## Determination of the share of Y replaced by In at which YCuO2 (R-3m) attains a prescribed density

The share of Y replaced by In at which the density of YCuO2 (R-3m) attains 6.38 g/cm³, to within 0.07 g/cm³, is to be determined. For this purpose, calculations are carried out with r2SCAN using the unnamed plane-wave code. The settings open to calculation are restricted to 0, 33.3, 66.7 and 100 %.

The starting point is 66.7 %, for which 5.88 g/cm³ is found.

The value obtained is too low. To establish which way to go, a further run is carried out at 33.3 %, which yields 5.41 g/cm³.

Since the last step led away from the target, the direction is reversed and the run is made at 100 %. The result is 6.39 g/cm³.

The deviation from the target of 6.38 g/cm³ is within the tolerance, so the search stops here, after three runs in all.

Interpolation between the runs places the exact value of 6.38 g/cm³ at about 99.3 %.